Which of 12 crystals of three elements has an effective electron mass of 0.189 mₑ, within a tolerance of 0.030 mₑ? To answer this, the effective electron mass of individual candidates is calculated in turn with r2SCAN in the unnamed code. The following table lists the band gap of the candidates, taken from earlier calculations.

<table>
<tr><th>candidate</th><th>structure</th><th>band gap (eV)</th></tr>
<tr><td>Mg5Te4S</td><td>I-4m2</td><td>2.81</td></tr>
<tr><td>Cd5S4O</td><td>I-4m2</td><td>1.17</td></tr>
<tr><td>InAgS2</td><td>I4/mcm</td><td>0.80</td></tr>
<tr><td>ThBrN</td><td>P4/nmm</td><td>3.01</td></tr>
<tr><td>SnSiO4</td><td>Pnc2</td><td>3.35</td></tr>
<tr><td>ScIn3O6</td><td>R3</td><td>2.78</td></tr>
<tr><td>HfRhP</td><td>half-Heusler</td><td>1.25</td></tr>
<tr><td>Sc2AlN3</td><td>C2/m</td><td>0.88</td></tr>
<tr><td>ZnHgSe2</td><td>Pmn2_1</td><td>0.34</td></tr>
<tr><td>AlIn2N3</td><td>C2/m</td><td>1.18</td></tr>
<tr><td>CaHfN2</td><td>I4_1/amd</td><td>0.50</td></tr>
<tr><td>LuVO4</td><td>I4_1/amd</td><td>3.32</td></tr>
</table>

In selecting candidates, use is made of the observation, based on earlier results for crystals of three elements, that a larger band gap is mostly associated with a larger effective electron mass.

Starting with ThBrN, the calculated effective electron mass is 0.798 mₑ.

Since the result exceeds the target, the next candidate is chosen with a smaller band gap. This is Sc2AlN3, with a band gap of 0.88 eV, and its calculation yields 0.283 mₑ.

Drawing a straight line through the two most recent results, the target corresponds to a band gap of roughly 0.49 eV. Among the candidates left, CaHfN2, with 0.50 eV, lies closest, and its calculation gives 0.182 mₑ.

As this value is within the tolerance of the target, the search is concluded, and this crystal is the one sought.